This section describes a search for the share of Li replaced by Na at which the calculated maximum zone-centre vibration frequency of Li2O (antifluorite) equals 588.14 cm⁻¹ within 20.00 cm⁻¹. All runs used PBEsol as implemented in VASP 6.6.1. Runs are available at 0, 25, 87.5 and 100 % and at no other settings.

Starting at 0 %, we obtain 728.63 cm⁻¹. Since the first run was made at an extreme setting and the value obtained was too high, the remaining settings all lie on one side. Of these, 25 % is the next, and it gives 579.84 cm⁻¹. As this falls within the tolerance, the search stops, having taken two runs in total. Interpolated between the calculated settings, the exact value 588.14 cm⁻¹ lies at approximately 23.6 %.